**Finding the biaxial strain in the (001) plane that gives NaPN2 (I-42d) a chosen density**

What biaxial strain in the (001) plane brings the density of NaPN2 (I-42d) to 3.132 g/cm³? We accept anything within 0.006 g/cm³ and find it with PBEsol calculations in Quantum ESPRESSO. Keep in mind that runs are possible only at 0, +1.5, +3 and +4.5 %, and at no other setting.

We begin at +3 %, which gives 3.060 g/cm³.
The value so far is too low. We know that stretching a crystal usually lowers its density, so the next setting should be on the side this points to. That is +1.5 %, and it gives 3.098 g/cm³.
A straight line through the last two runs reaches the target at about +0.2 %. The nearest setting we can use is 0 %, and it gives 3.135 g/cm³.
This result is close enough to the target of 3.132 g/cm³, which ends the search.